## Screening crystals of space group Imm2 that contain oxygen by band gap

A band gap of 2.771 eV, within 0.200 eV, is sought among 13 crystals of space group Imm2 that contain oxygen. The band gap of each candidate is obtained separately from an HSE06@PBE calculation in GPAW. Structural relaxation was done separately, with PBEsol, prior to the calculations reported here. The candidates are listed below together with their known mean atomic mass.

| candidate | mean atomic mass (u) |
|---|---|
| K3AuH4O4 | 32 |
| Sn2Pb4P2O13 | 64 |
| BaSrZr2O6 | 50 |
| BaSrPdO3 | 63 |
| MgZn2O3 | 34 |
| SnSiO4 | 35 |
| Sr6GeCO2 | 64 |
| BaSn2PbO6 | 68 |
| Mg2Cd2SiGeO8 | 36 |
| SiSnC2O8 | 25 |
| MgZrAl2O6 | 27 |
| Ta2AlRhO8 | 52 |
| BaCaSn2O6 | 51 |

The choice is guided by earlier results for crystals of space group Imm2 that contain oxygen, in which the band gap mostly falls as the mean atomic mass rises.

The first candidate is BaSrPdO3, with a calculated band gap of 2.123 eV. The value is too low, which points to a lower mean atomic mass. The next choice, Ta2AlRhO8 at 52 u, yields 2.807 eV. This meets the target of 2.771 eV within the tolerance, so this crystal is the match, after two runs.